Calculations with PET-OMAD-S, run in UPET 0.3.1, are used here to find the biaxial strain in the (010) plane that brings the density of Ge3Se4O2 (P1) to 4.55 g/cm³ within 0.01 g/cm³. The search is confined to -2.4, -1.2, 0, +1.2 and +2.4 %, as these are the only settings at which runs can be made.

The search opens at -2.4 %, with a result of 4.74 g/cm³. The result so far is too high, and physics points the way: stretching a crystal usually lowers its density. Moving accordingly to 0 % gives 4.62 g/cm³. A linear estimate puts the target at about +1.4 %. With +1.2 % as the closest available setting, the calculation returns 4.55 g/cm³. That is within the tolerance, so the search ends after three runs.